At what biaxial strain in the (0001) plane is the minimum direct gap of GaN (wurtzite) equal to 3.067 eV, within 0.020 eV? G0W0@PBE calculations in VASP 6.6.1 give the answer. Before these calculations, each structure was relaxed with PBEsol. The search is limited to -1.5, -0.75, 0, +0.75 and +1.5 %, as runs at other settings are not possible.

First run: 0 %, result 3.130 eV.

The result is too high, and a single run cannot tell which way to move. At -1.5 % it is 3.226 eV.

A linear estimate from the last two runs puts the target near +0.98 %. The closest setting, +0.75 %, gives 3.017 eV.

No setting meets the target. 0 % and +0.75 % are neighbours, and the target lies between their results, but neither is within the tolerance. The closest is +0.75 %, with 3.017 eV. A straight line between the two results reaches 3.067 eV at about +0.42 %.